**Matching a required maximum instantaneous d-shell moment across crystals that contain platinum**

To determine which of 11 crystals that contain platinum has a maximum instantaneous d-shell moment of 1.352 μB (tolerance 0.080 μB), successive PBEsol+DMFT calculations were performed in w2dynamics 1.1.5 on the bands of Quantum ESPRESSO 7.5, one candidate at a time. The geometries were taken from earlier relaxations performed with r2SCAN. DMFT describes the paramagnet at 600 K. Values of maximum lasting d-shell moment for each candidate, taken from earlier calculations, are listed below.

```
candidate     structure  max. lasting moment of a d shell (μB)
Al2NiPt         Heusler                                   0.06
CrPd3Pt              Cm                                   3.98
Fe2PtSn           F-43m                                   2.66
NiPt4              I4/m                                   0.43
Al7Ni5Pt2          P2/m                                   0.04
Ta4NiPt            I422                                   0.04
Fe2PtPb           F-43m                                   2.73
Co3Pt        Cu3Au type                                   1.09
Ni2Pt2W            C2/m                                   0.10
Al2Ni3Pt3          Fmmm                                   0.25
Ti2Co3Pt2Ir        C2/m                                   0.53
```

In previous work on crystals that contain platinum, crystals with a larger maximum lasting d-shell moment were found for the most part to have a larger maximum instantaneous d-shell moment. This observation informed the order in which candidates were examined.

The initial candidate was Ni2Pt2W, whose maximum instantaneous d-shell moment came out at 1.035 μB.

With the result below the target, the search moved to Ti2Co3Pt2Ir, whose maximum lasting d-shell moment is larger at 0.53 μB, and obtained 1.589 μB.

A linear estimate based on the two latest results puts the target near a maximum lasting d-shell moment of 0.35 μB. The nearest remaining candidate is NiPt4, with 0.43 μB, which yielded 1.055 μB.

On the basis of the results obtained so far and the rule that guided the search, the sought crystal should have a maximum lasting d-shell moment between 0.43 μB and 0.53 μB. None of the untried candidates falls within this range. The closest value found was that of Ti2Co3Pt2Ir, at 1.589 μB.